This search looks among 12 crystals of space group R3m for a maximum zone-centre phonon frequency without LO shift of 639.06 cm⁻¹ within 20.00 cm⁻¹. Each candidate is calculated in turn with PET-MAD-S 1.6 in UPET. Earlier calculations already provide bulk modulus for all candidates, summarised in this table.

```
candidate	bulk modulus (GPa)
Ga2SbAs	56
Si4PbC5	177
HfTa2MoC4	256
CaScGaN2	110
CdPbP2	54
ZnSnN2	140
Mg2Cd2Te3Se	38
AlIn4N5	148
Al7As5P2	71
Ge4Te3SeS4	34
Zn2Cd2Te3Se	44
Hg5Se2S3	50
```

In earlier results for crystals of space group R3m, bulk modulus and maximum zone-centre phonon frequency without LO shift mostly rise together: a higher bulk modulus goes with a higher maximum zone-centre phonon frequency without LO shift. This guides the choice.

Starting with CdPbP2, the calculation gives 287.07 cm⁻¹. Since the result is too low, AlIn4N5 is chosen next for its higher bulk modulus of 148 GPa, and it gives 759.59 cm⁻¹. Next, CaScGaN2 is chosen, since its bulk modulus of 110 GPa lies nearest to the 124 GPa given by a straight line through the last two results. It gives 604.77 cm⁻¹. Joining the last two results by a straight line gives a bulk modulus of about 118 GPa. ZnSnN2, with 140 GPa, is nearest among those left and yields 657.82 cm⁻¹. The search is complete after four runs, since this crystal meets the target.